### LaIn2BiO6 (P-3m1): the biaxial strain in the (0001) plane that gives a chosen minimum direct gap

At which biaxial strain in the (0001) plane does the minimum direct gap of LaIn2BiO6 (P-3m1) reach 2.29 eV, within 0.01 eV? Calculations with PBEsol in CP2K 2026.2 answer this. Calculations can be done at -2.4, -1.6, -0.8 and 0 % and at no other setting.

The first value, obtained at 0 %, is 2.35 eV. A value that is too high at the outermost setting leaves a single direction open. The search therefore continues with −1.6 % and obtains 2.29 eV. This agrees with 2.29 eV to within the tolerance, and the search is complete.